Among 12 crystals that contain tin, one is to be found whose mean nearest-neighbour distance equals 3.2015 Å within a tolerance of 0.0400 Å. The candidates are calculated one after another, with PBE in GPAW. The following table gives the known mean atomic mass of every candidate.

```
candidate          structure  mean atomic mass (u)
AuSn3                  Fm-3m                138.28
MoSnO4F2                Pmmm                 39.58
Cu3AuSn4                P2/m                107.81
Si4Ge7Sn                  Cm                 61.62
ZnCdSnO4                Pmma                 51.50
SnSiO4              I4_1/amd                 35.13
Sn4TeSe2S               Pmmm                 99.06
Zr3Sn3N8                Imm2                 52.99
HfSnO4                  R-3m                 60.20
Sn2Pb2TeS3              Pmmm                109.45
CaSnO3      cubic perovskite                 41.36
Sn2SeS                  R-3m                 87.11
```

Earlier results for crystals that contain tin show a tendency for a higher mean atomic mass to go with a larger mean nearest-neighbour distance, and this tendency guides the search. For CaSnO3, taken first, the mean nearest-neighbour distance comes out as 2.1958 Å. The value lies below the target. A candidate with a higher mean atomic mass is therefore needed, and Sn2Pb2TeS3, with 109.45 u, is calculated, giving 2.9875 Å. Drawing a straight line through the two most recent results places the target near a mean atomic mass of 127.86 u. The candidate closest to this is AuSn3 (138.28 u), which yields 3.1917 Å. The search is concluded here, as this crystal gives the required value.